**Following the volume per atom of Cd3PbSe4 (Cm) as the biaxial strain in the (100) plane changes, up to the target value**

The question here is at which biaxial strain in the (100) plane the volume per atom of Cd3PbSe4 (Cm) reaches 28.789 Å³, within 0.100 Å³, and we answer it with PET-OMat-S+D3(BJ) calculations in UPET. Now, runs can be done at -2.4, -1.2, 0, +1.2 and +2.4 %, but not at any other setting.

Our opening run at -1.2 % yields 28.303 Å³.

The value so far is too low, and since stretching a crystal usually gives it more volume, the next setting to try is 0 %, which gives 28.773 Å³. This lands close enough to 28.789 Å³, so we are done after two runs.